# Screening crystals that contain bismuth by shear modulus

I look among 12 crystals that contain bismuth for one with a shear modulus of 28.91 GPa within 1.00 GPa, calculating each candidate in turn with MACE-MPA-0 in MACE 0.3.16.

For each candidate, the formation energy is available from earlier calculations:

| candidate | structure | formation energy (eV/atom) |
|---|---|---|
| LiCuBi2S6 | R3 | −0.1882 |
| Hf12CoAgBi4 | P-62m | −0.1660 |
| Y2NbBiO7 | Imma | −2.8714 |
| SrBiSbO6 | P312 | −1.8142 |
| CuAuSnBi | P3m1 | −0.0523 |
| CsNa2Bi | Heusler | −0.3404 |
| Na2SnBiAsS6 | P3 | −0.5517 |
| TaPb2BiO6 | R-3 | −1.8999 |
| NiReBi | half-Heusler | 0.9544 |
| Au10SnBi | C2 | 0.0007 |
| NaBi2 | cubic Laves | −0.1211 |
| BiSb | rock salt | 0.0241 |

Earlier results for crystals that contain bismuth show that those with a higher formation energy mostly have a lower shear modulus. I used this to choose among the candidates.

1. Starting with Au10SnBi, I obtain a shear modulus of 9.63 GPa.
2. Since the value is below the target, I choose Na2SnBiAsS6, whose formation energy is lower at −0.5517 eV/atom. Its result is 9.78 GPa.
3. The last result falls short, so I turn to SrBiSbO6, whose formation energy of −1.8142 eV/atom is lower. This gives 38.52 GPa.

I am ending the search without a match. From the results so far and the rule that guided the search, the crystal I want should have a formation energy between −1.8142 eV/atom and −0.5517 eV/atom, but none of the untried candidates falls in that range. The closest result was that of SrBiSbO6, at 38.52 GPa.